# Finding the right strain along [100] under uniaxial stress for a chosen mean nearest-neighbour distance in Co4SiGe7 (C2)

For Co4SiGe7 (C2), the aim is a mean nearest-neighbour distance of 2.445 Å, within 0.001 Å. The question is what strain along [100] under uniaxial stress gets there, and PET-OMat-S calculations in UPET answer it. The search is confined to -1.5, -0.75, 0, +0.75 and +1.5 %, as these are the only settings at which runs can be made.

At 0 %, the starting point, the result is 2.442 Å.

The result so far is too low, and physics points the way: stretching a crystal usually moves its atoms apart. Moving accordingly to +0.75 % gives 2.445 Å.

With that, the target of 2.445 Å is met within the tolerance after two runs.